The task is to find the biaxial strain in the (001) plane at which Al5As4P (I-4) has a band gap of 1.56 eV, to within 0.02 eV. Calculations with r2SCAN+D4, run in VASP, are used for this. Before these calculations, the structures had been relaxed with a different method, PBEsol. Only the settings -4.5, -3, -1.5 and 0 % can be computed.

At 0 %, the starting point, the result is 1.81 eV. An extreme setting was used first, and the value it produced is above the target. Because no setting lies further out, the search proceeds inward to -1.5 %, which gives 1.68 eV. The last two results, joined by a straight line, meet the target at about -2.9 %. At -3 %, the available setting closest to this, the result is 1.55 eV. Since this value is within the tolerance, no further run is needed. In total, the search took three runs.